**Search for the pressure at which MgZnF4 (I4_1/amd) reaches a target mean nearest-neighbour distance**

For MgZnF4 (I4_1/amd), the pressure is varied until the mean nearest-neighbour distance comes within 0.002 Å of 2.159 Å, with each setting calculated in UPET 0.3.1 at the PET-OMat-S level. Runs are possible at the following settings only: 0, 2.5, 5 and 7.5 GPa.

The initial setting is 0 GPa, for which the calculation gives 2.176 Å.

The value obtained so far is too high. Since pressure usually brings the atoms closer together, the next run is made with 5 GPa, which gives 2.145 Å.

From a linear estimate based on the last two results, the target is expected near 2.7 GPa. The closest setting that can be used is 2.5 GPa, where 2.160 Å is obtained.

This is within the tolerance around the target of 2.159 Å, and the search is ended after three runs.